# Which of the crystals of space group R-3m has the wanted Young's modulus

The search covers 13 crystals of space group R-3m, looking for a Young's modulus of 37.7 GPa give or take 7.0 GPa. Each candidate is calculated in turn, with PET-OMat-S in UPET.

Values of volume per atom for the candidates come from earlier calculations and are given below.

\begin{tabular}{lr}
\hline
candidate & volume per atom (Å³) \\
\hline
LaY & 34.471 \\
Mg & 22.732 \\
TaNbC2 & 11.335 \\
Ti2Ni3S2 & 13.548 \\
Rb2K2PCl & 43.447 \\
Cu5Pt2 & 13.160 \\
CrAl3Cd2S8 & 19.797 \\
MgAl3Si8 & 18.132 \\
AlCoCu2 & 12.391 \\
Zr5SiN8 & 12.859 \\
Sc4GaPt3 & 18.327 \\
LaScH4 & 12.011 \\
LaSm & 35.449 \\
\hline
\end{tabular}

Earlier results for crystals of space group R-3m show that those with a larger volume per atom mostly have a lower Young's modulus. This guides the choice here, though the rule is drawn from crystals of space group R-3m only.

Zr5SiN8 is calculated first and gives 203.1 GPa. That is too high, so next comes a crystal with a larger volume per atom: LaY, at 34.471 Å³. It gives 50.9 GPa. A straight line through the two latest results meets the target at a volume per atom of about 36.345 Å³. LaSm (35.449 Å³) is the nearest still untried, and it gives 34.7 GPa. The crystal matches the target of 37.7 GPa, so no further crystals need checking.